Control of the transverse strain of Si (diamond) by the strain along [111] under uniaxial stress

We ask at which strain along [111] under uniaxial stress the transverse strain of Si (diamond) reaches 0.31 % within 0.03 %, and answer this with MACE-MPA-0 calculations in MACE 0.3.16. We compute this quantity only at -1.6, -0.8, +0.8 and +1.6 %.

Starting at −0.8 %, we obtain a value of 0.15 %. With the current value too low, we turn to −1.6 %, because a crystal that is stretched in one direction usually shrinks across it. This run yields 0.31 %. The result meets the tolerance, and no further runs are needed.